**Which biaxial strain in the (010) plane gives Ga2O3 (C2/m) the wanted minimum direct gap**

At which biaxial strain in the (010) plane does the minimum direct gap of Ga2O3 (C2/m) reach 2.922 eV, within 0.007 eV? We answer this with LAK calculations in VASP 6.6.1. Before these calculations, we relax all crystal structures with PBE. Only the settings -0.5, 0, +0.5 and +1 % are available for runs.

The search begins at +0.5 %, with a result of 2.869 eV.

The first result falls short of the target, but one point does not fix the direction. A run at 0 % gives 2.918 eV.

After two runs, the setting 0 % gives 2.918 eV and so meets the target.